**Finding the pressure that gives TiSi (Pnma) a target mean nearest-neighbour distance**

At which pressure does the mean nearest-neighbour distance of TiSi (Pnma) reach 2.413 Å, within 0.002 Å? You answer this with LDA calculations in CP2K. Only the settings 0, 2.5, 5 and 7.5 GPa are available for runs.

At 0 GPa, the first calculation yields 2.446 Å. So far the result is too high. We know that pressure usually brings the atoms closer together. This tells us which side to search, and the next run uses 5 GPa, which gives 2.424 Å.

A straight line through the last two runs reaches the target at about 7.5 GPa. The nearest available setting is 7.5 GPa, which gives 2.414 Å. The value is within the tolerance, and the search ends after three runs.

Here are all the runs so far, listed in the order in which they were done.

| pressure (GPa) | mean nearest-neighbour distance (Å) |
|---|---|
| 0 | 2.446 |
| 5 | 2.424 |
| 7.5 | 2.414 |